Among 10 crystals of three elements, the search looks for one with a refractive index of 2.518 (within 0.040). Each candidate is calculated separately with r2SCAN+D3(BJ) in the unnamed plane-wave code.

Previous calculations provide the minimum direct gap of each candidate. They are summarised in the table below.

```
candidate	minimum direct gap (eV)
TiZnF6 (R-3)	4.62
AgGaS2 (I-42d)	1.62
MgHfO3 (R-3)	5.64
ScInN2 (Pmn2_1)	1.97
MgSb2O6 (C2/m)	2.16
BaTiF6 (R-3m)	5.17
Si3SnO8 (Immm)	4.66
Si7SnC8 (P3m1)	2.86
TiGeO4 (P6_3mc)	4.88
LaGaO3 (R-3c)	4.70
```

Within crystals of three elements, previous results show an opposite trend between the two properties: as the minimum direct gap increases, the refractive index mostly decreases. The next candidate is chosen with this in mind.

TiZnF6 is calculated first, with a result of 1.612.

To bring the result up, the search picks a crystal with a smaller minimum direct gap: AgGaS2 (1.62 eV). It gives 2.501.

The search stops here, since this crystal is the one that was looked for.